## Adjusting biaxial strain in the (100) plane to bring Zr3HfC2N2 (Cm) to a target density

For Zr3HfC2N2 (Cm) I look for the biaxial strain in the (100) plane that brings the density to 8.368 g/cm³, give or take 0.020 g/cm³, using PBE in SIESTA 5.4.2. I can only run the calculations at -1.5, -0.75, 0, +0.75 and +1.5 %.

The first setting I try is 0 %. Result: 8.335 g/cm³. The value so far is too low. Since stretching a crystal usually lowers its density, I moved to -1.5 %, which gives 8.514 g/cm³.

The results at -1.5 % and 0 % bracket the target. I try -0.75 %, in between, and get 8.424 g/cm³. No setting reaches 8.368 g/cm³ within the tolerance. The neighbouring settings -0.75 % and 0 % give results on either side of it, but neither is close enough. The closest is 0 %, at 8.335 g/cm³. A straight line between the two results reaches 8.368 g/cm³ at about -0.28 %.